# Finding the biaxial strain in the (001) plane that gives HgTe (zinc blende) a target maximum zone-centre phonon frequency without LO shift

The task is to find the biaxial strain in the (001) plane at which HgTe (zinc blende) has a maximum zone-centre phonon frequency without LO shift of 105.7 cm⁻¹, within 0.8 cm⁻¹. Calculations with r2SCAN in VASP provide the answer. You can run the calculation only at -4.5, -3, -1.5 and 0 %.

You start at 0 % and obtain 101.0 cm⁻¹. The first value is too low, and the setting behind it already lies at the edge of the range. The remaining candidates all lie on one side, and -3 % comes next. It yields 111.2 cm⁻¹. A straight line through the two latest points meets the target at roughly -1.4 %. At -1.5 %, the nearest setting, the result is 105.9 cm⁻¹. With this result the search is complete.

The following table gathers the runs described above, in the order in which they ran.

```
strain (%)  max. phonon at Γ, no LO shift (cm⁻¹)
0                                          101.0
-3                                         111.2
-1.5                                       105.9
```